So we have 9 films with (100) faces to pick from. Target electron affinity: 3.80 eV, tolerance 0.09 eV. Calculations are LAK in VASP, one crystal at a time. We didn't relax the structures in this step. They'd been relaxed with PBEsol before. We already know the band gap of each candidate from earlier calculations. Here they are.

```
candidate         crystal structure                    film  band gap (eV)
BaIF(100)                    P4/nmm                  13.8 Å            4.3
GeO2(100)                    rutile                  11.1 Å            3.0
Ge2Sb2Te5(100)                  P-1                  10.2 Å            0.2
BaPbH2Cl2(100)                    –  9 Å, Pb at the surface            2.6
AlB2N3(100)                   I-4m2                   8.1 Å            1.8
HfO2(100)                  P4_2/nmc                   7.1 Å            4.3
Cd2Hg3Te4Se(100)               Imm2                   6.8 Å            1.3
Al2Ga2P3Cl3(100)                  –  10 Å, P at the surface            1.9
SiO2(100)                    rutile                  12.6 Å            5.6
```

For films with (100) faces, a larger band gap mostly goes with a smaller electron affinity. That is what earlier results show. So it guides our choice. We start with Ge2Sb2Te5(100). Its electron affinity comes out at 4.18 eV. The value is too high, so we move to a larger band gap. We take Cd2Hg3Te4Se(100) (1.3 eV) and get 3.93 eV. Put a straight line through the last two results. It puts the target at a band gap of about 1.9 eV. Of those left, Al2Ga2P3Cl3(100) comes closest, at 1.9 eV. It gives 3.84 eV. So this is the crystal we were looking for.